The share of As replaced by P is varied until the calculated mean nearest-neighbour distance of InAs (zinc blende) comes within 0.01 Å of 2.64 Å. All runs use PET-OMAD-S in UPET. No settings other than 0, 25, 50, 75 and 100 % are accessible to calculation.

At 100 %, the first run yields 2.55 Å. The value from the first run was too low, and that run already used an extreme setting. So the search can only go one way. 75 % comes next and gives 2.56 Å. The direction was correct, though the step was too small. At 25 %, further along, the result is 2.59 Å. The last step went the right way but not far enough, so the next run is made further on, at 0 %. It gives 2.64 Å. As this is within the tolerance of the target value, no further runs were made. The search required four runs.